# Finding the number of layers at which PtS2 (CdI2 type) reaches a given electron affinity

The task is to find the number of layers for which the electron affinity of PtS2 (CdI2 type) equals 4.6 eV, allowing 0.1 eV. Runs are done with rev-vdW-DF2 in CP2K 2026.2. These calculations use geometries relaxed earlier with PBE+D3(BJ). Possible settings for the runs: 1, 2, 3 and 5 layers only.

Starting at 5 layers gives 5.0 eV. An end setting was used first and its value is too high. Only one side is left to search, and 2 layers comes next, with 4.8 eV. Not there yet, though the trend is right. The run at 1 layer gives 4.6 eV. Inside the tolerance, so search finished. Total: three runs.